Locating, among crystals that contain yttrium, a crystal of given maximum zone-centre phonon frequency without LO shift

Among 10 crystals that contain yttrium, I looked for one with a maximum zone-centre phonon frequency without LO shift of 603 cm⁻¹ within 20 cm⁻¹, calculating the maximum zone-centre phonon frequency without LO shift with LDA in VASP 6.6.1 for one candidate at a time. Earlier calculations provide the volume per atom for each of the candidates. These values are collected in the table below.

```
candidate,structure,volume per atom (Å³)
Y2O3,R-3c,13.9
YAlIn2N4,P2/m,11.8
YInAg2Se4,I-4,27.4
YAlAsP,R3m,25.4
YNbO4,P-4m2,11.1
YClO,P4/nmm,15.8
YTaO4,P-4m2,11.0
YAlO3,cubic perovskite,9.7
YScGaN3,Imm2,11.5
YSe,rock salt,22.5
```

Earlier results for crystals that contain yttrium show that those with a larger volume per atom mostly have a lower maximum zone-centre phonon frequency without LO shift. I used this trend to guide the choice of candidates.

My first calculation was for YTaO4, giving 682 cm⁻¹. The result lies above the target, which calls for a larger volume per atom. I took YAlIn2N4, at 11.8 Å³, and its calculation gave 649 cm⁻¹. With the result too high, I selected Y2O3, which has a larger volume per atom of 13.9 Å³. It yielded 591 cm⁻¹. This agrees with 603 cm⁻¹ within the tolerance, so no further candidates needed to be examined.